Which of the 12 crystals that contain hafnium has a maximum zone-centre phonon frequency without LO shift of 333 cm⁻¹, within 20 cm⁻¹, is found by calculating candidates in turn with r2SCAN+rVV10 in the unnamed plane-wave code.

The table gives the volume per atom of the candidates, taken from earlier calculations.

\begin{tabular}{lrr}
\hline
candidate & structure & volume per atom (Å³) \\
\hline
CaHfAl2O6 & P4/mmm & 9.61 \\
HfSe2 & P6\_3/mmc & 25.31 \\
MgHf2ZnO6 & R3 & 11.40 \\
HfS2 & CdI2 type & 22.37 \\
Ba3HfTi2O9 & P4mm & 13.27 \\
HfPdSi & Pnma & 15.89 \\
HfGe2SnO6 & P4/mmm & 13.15 \\
Sr2HfGeO6 & Fm-3m & 12.22 \\
HfTiPb2O6 & Pmm2 & 13.41 \\
Lu2Hf2O7 & Fd-3m & 12.54 \\
SrHfAl2O6 & P4/mmm & 9.89 \\
HfSeS & P-3m1 & 23.77 \\
\hline
\end{tabular}

For crystals that contain hafnium, earlier results indicate that the maximum zone-centre phonon frequency without LO shift is mostly lower where the volume per atom is larger. The choice of candidates follows this trend.

The first candidate is SrHfAl2O6. Its maximum zone-centre phonon frequency without LO shift comes out at 871 cm⁻¹. Too high. Next is a crystal with a larger volume per atom, namely HfS2 (22.37 Å³), which gives 335 cm⁻¹. This crystal meets the target 333 cm⁻¹ within the tolerance, so it is the one sought. The search ends after two runs.